So for CsRb2ScF6 (I4/m), we're looking for the biaxial strain in the (110) plane where the minimum direct gap comes out at 8.23 eV, within 0.01 eV. The runs are HSE06, done in VASP 6.6.1. One thing to know: the crystal structures came from an earlier relaxation with r2SCAN. We can't pick any setting we like. We can run at -2.4, -1.2, 0, +1.2 and +2.4 %, and only there.

The first run is at 0 %, and it gives 8.33 eV.

That's too high. One run doesn't tell us which way to go. So we try +1.2 % next. It gives 8.23 eV. That is inside the tolerance. We end the search after two runs.